We want the biaxial strain in the (100) plane that brings the mean nearest-neighbour distance of Sr2TiRuO6 (I4/m) to 2.087 Å. A deviation of up to 0.002 Å is accepted. The runs use PBE, in VASP. The available settings are -3.6, -2.4, -1.2 and 0 %. No others can be run.

The first run is at −1.2 %. It gives 2.099 Å.

The current value is too high. It is known that stretching a crystal usually moves its atoms apart. This points towards −3.6 %, which gives 2.081 Å.

A straight line through the last two runs reaches the target at about −2.8 %. The nearest setting available is −2.4 %. It gives 2.087 Å.

That lies within the tolerance. The search is complete after three runs.

For reference, the runs are set out below in the order in which they were done.

```
strain (%)  mean nearest-neighbour distance (Å)
−1.2                                      2.099
−3.6                                      2.081
−2.4                                      2.087
```